Setting the volume per atom of Y2Zn17 (R-3m): a search over strain along [0001] under uniaxial stress

The question is which strain along [0001] under uniaxial stress brings the volume per atom of Y2Zn17 (R-3m) to 16.016 Å³, within 0.020 Å³. Calculations with PET-OMat-S in UPET 0.3.1 answer it. Runs are available only at -1.2, 0, +1.2 and +2.4 %.

Run 1 at 0 % yields 16.116 Å³. Stretching a crystal usually gives it more volume. With the value too high, the next run uses -1.2 % and gives 16.014 Å³. The target is 16.016 Å³, and this result is within tolerance. The search ends after two runs. The interpolated setting for exactly 16.016 Å³ is about -1.18 %.